At which strain along [1-100] under uniaxial stress does InSb (wurtzite) reach a volume per atom of 34.44 Å³, within 0.02 Å³? We settle this with PBEsol calculations done in VASP. We can run the calculation at -1.5, -0.75, 0, +0.75 and +1.5 %, but not at settings between these values.

A first run at 0 % yields 34.66 Å³.

Our current value was too high. Physics helps here: stretching a crystal usually gives it more volume. That fixes the side of the next setting, -0.75 %, and the run there gave 34.56 Å³.

Drawing a straight line through the last two results puts the target at roughly -1.65 %. The next run was therefore at -1.5 %, the nearest available setting, and gives 34.44 Å³.

That meets the target of 34.44 Å³ within the tolerance, which ends the search after three runs.